Search for the biaxial strain in the (001) plane at which TiNbSiGe (Pmm2) reaches a target volume per atom

At which biaxial strain in the (001) plane does the volume per atom of TiNbSiGe (Pmm2) reach 15.119 Å³, within 0.030 Å³? Calculations with PBEsol in VASP 6.6.1 answer this. The available settings are limited to -2, -1, 0, +1 and +2 %.

The first run, at 0 %, gives 15.477 Å³. The value so far is too high. Since stretching a crystal usually gives it more volume, the next run uses -1 %, which gives 15.304 Å³.

By a straight line through the last two runs, the target lies near -2.1 %. At -2 %, the nearest available setting, the result is 15.134 Å³. This meets the target within the tolerance. The search ends after three runs.